The biaxial strain in the (0001) plane is varied until the density of Si2Ge3Sn2C (R3m), calculated with PBEsol in VASP 6.6.1, lies within 0.010 g/cm³ of 5.221 g/cm³. Calculations are available only at -3, -2, -1 and 0 %.

The first run, at 0 %, gives 5.063 g/cm³. The value so far is too low. Since stretching a crystal usually lowers its density, the next setting is -2 %, which gives 5.226 g/cm³. The search therefore ends, since the result is within the tolerance.